Calculations with PBEsol in VASP 6.6.1 are used to identify which of 12 crystals that contain sodium has a refractive index of 2.00, to within 0.03. They are done one candidate at a time. For each candidate, the band gap has already been calculated. These values are collected in the following table.

<table>
<tr><th>candidate</th><th>structure</th><th>band gap (eV)</th></tr>
<tr><td>K7NaO4</td><td>P-43m</td><td>1.7</td></tr>
<tr><td>NaPTeH2O3</td><td>Cm</td><td>2.8</td></tr>
<tr><td>Cs2NaLaBr5Cl</td><td>I4mm</td><td>4.3</td></tr>
<tr><td>NaLiH4N2</td><td>Fdd2</td><td>2.2</td></tr>
<tr><td>NaAsSe2</td><td>R3m</td><td>0.5</td></tr>
<tr><td>NaN3</td><td>R-3m</td><td>4.0</td></tr>
<tr><td>NaBiF6</td><td>R-3</td><td>3.1</td></tr>
<tr><td>NaTaO3</td><td>Cmcm</td><td>2.4</td></tr>
<tr><td>Cs2NaLaBr2Cl4</td><td>I4/mmm</td><td>4.7</td></tr>
<tr><td>NaAgH2O2</td><td>P2_12_12</td><td>1.4</td></tr>
<tr><td>Na2S</td><td>antifluorite</td><td>2.4</td></tr>
<tr><td>RbNaI2O8</td><td>R-3m</td><td>2.2</td></tr>
</table>

For crystals that contain sodium, earlier results indicate that a larger band gap mostly goes with a lower refractive index, and the choice of candidates is guided by this.

For NaAsSe2, taken first, the result is 3.80.

Since the value lies above the target, NaN3 follows, with its larger band gap of 4.0 eV. It yields 1.53.

From the last two results, a linear estimate places the target near a band gap of 3.3 eV. NaBiF6, with 3.1 eV, is the nearest candidate left and gives 1.46.

The result for NaBiF6 moved away from the target, against the rule of thumb, so the band gap is not all that counts. The search continues. Since the value lies below the target, NaLiH4N2 follows, with its smaller band gap of 2.2 eV. It yields 1.68.

A straight line through the last two results puts the target at a band gap of about 0.9 eV. Of the remaining candidates, NaAgH2O2 comes nearest (1.4 eV), and it gives 2.02.

This crystal is therefore the one that was sought, and the search ends here.